### Workflow record: volume per atom of InCuP2Se6 (P-31c) controlled by biaxial strain in the (0001) plane

This search looked for the biaxial strain in the (0001) plane that brought the volume per atom of InCuP2Se6 (P-31c) to 22.440 Å³, with a tolerance of 0.020 Å³, using SevenNet-0+D3(BJ) in SevenNet 0.13.0. Runs were possible only at the following settings: -0.75, 0, +0.75 and +1.5 %.

At +0.75 %, the first run gave 22.617 Å³. Because stretching a crystal usually gives it more volume, a result that was too high indicated which side to search next. The workflow ran −0.75 % and obtained 22.283 Å³.

A linear estimate from the last two runs put the target at about −0.04 %, so the next run was made at the nearest available setting, 0 %. It gave 22.450 Å³. This was within the tolerance of the target, and the search ended after three runs.